Films that contain gallium screened for a target surface energy

Out of 15 films that contain gallium, one with a surface energy of 0.39 J/m² is wanted, within 0.03 J/m². The surface energy of each candidate is calculated separately, with PBE in VASP 6.6.1.

For each candidate, the mean nearest-neighbour distance has been calculated before. These values are collected in the table below.

```
candidate,crystal structure,film,mean nearest-neighbour distance (Å)
AlGa4As5(11-20),R3m,4.1 Å,2.4262
Al2GaP2N(100),I-4m2,7.3 Å,2.1107
Ga2InSbAs2(11-20),P3m1,8.5 Å,2.5597
Ga2AsP(100),Pmn2_1,5.9 Å,2.3852
AlGaInAs3(010),Cm,6.2 Å,2.5054
Al2Ga3As3P2(100),Imm2,6.0 Å,2.4028
Al2GaInN4(11-20),P3m1,8.1 Å,1.9055
Ga3InAs4(010),Cm,4.1 Å,2.4560
Al3Ga2As2P3(11-20),R3m,7.9 Å,2.3843
GaAlP2(100),P-4m2,17.5 Å,2.3671
GaIn2Sb2P(010),Imm2,20.0 Å,2.6095
AlGa3AsP3(010),Cm,7.9 Å,2.3698
GaNi2As(100),Pmn2_1,6.9 Å,2.3415
Al4GaAs5(11-20),R3m,4.1 Å,2.4177
AlGaInP3(010),Imm2,8.0 Å,2.3950
```

Among films that contain gallium, a larger mean nearest-neighbour distance has mostly gone together with a lower surface energy in earlier results, and the search uses this to choose the next candidate.

Starting with AlGa4As5(11-20), the calculated surface energy is 0.46 J/m².

The result is above the target. We therefore move to a crystal with a larger mean nearest-neighbour distance, namely Ga3InAs4(010) (2.4560 Å), which gives 0.36 J/m².

With this result, the search for a crystal near 0.39 J/m² is complete.